### Adjusting the biaxial strain in the (110) plane to reach a set volume per atom in TiVO4 (I-4m2)

The aim was to find the biaxial strain in the (110) plane for which TiVO4 (I-4m2) has a volume per atom of 11.256 Å³, to a tolerance of 0.020 Å³. Calculations were carried out with PBE in VASP. Runs are available at -3, -2, -1 and 0 % and at no other settings.

We began at 0 %, which yielded 11.351 Å³.

It is known that stretching a crystal usually gives it more volume. With the current value too high, the search moved to -1 %, where the result was 11.242 Å³.

The result is within the tolerance, and no further runs were needed. In total the search took two runs.